Searching among crystals that contain iron for a given net spin moment per atom

Calculations with PBE, carried out in SIESTA for one candidate after another, are used to find which of 16 crystals that contain iron has a net spin moment per atom of 1.8 μB within 0.1 μB. Before these calculations, all structures were relaxed with PBEsol.

As a starting point, the density of states near the Fermi level of each candidate is taken from earlier calculations and shown in the table.

| candidate | DOS within 0.2 eV of the Fermi level (states/eV per atom) |
|---|---|
| ScFe2BiO6 (R3) | 0.515 |
| Fe5Co4Ni (P4/mmm) | 0.847 |
| CrFeCu4Ge2 (R-3m) | 0.610 |
| FeCo3Ni3Ge (P4mm) | 0.894 |
| Sr2MnFeO6 (P4/mmm) | 0.208 |
| AlFe2Rh (P4/mmm) | 0.714 |
| FeCoNi2 (Cmmm) | 0.763 |
| FeCoB2 (I-4m2) | 0.518 |
| FeSb2 (I4/mcm) | 0.814 |
| FeNiB2 (Imma) | 0.401 |
| SrZrFe2O6 (Imm2) | 0.579 |
| CrFeB2 (Pmc2_1) | 0.707 |
| Fe2CoNi2 (I4/mmm) | 0.980 |
| FeMoSi2 (P2_1) | 0.755 |
| Fe2CoRh (Heusler) | 0.846 |
| MnFeCo (Fmm2) | 1.412 |

Earlier results for crystals that contain iron show that those with a higher density of states near the Fermi level mostly have a larger net spin moment per atom. This trend guides the choice of candidates. Calculated first, CrFeCu4Ge2 has a net spin moment per atom of 0.8 μB. This is too low, so a crystal with a higher density of states near the Fermi level comes next: Fe2CoNi2, with 0.980 states/eV per atom. It gives 1.6 μB. Being too low, the value points to a higher density of states near the Fermi level. Accordingly, MnFeCo (1.412 states/eV per atom) is calculated next, giving 1.8 μB. Here the target of 1.8 μB is met, and the crystal in question has been found after three runs.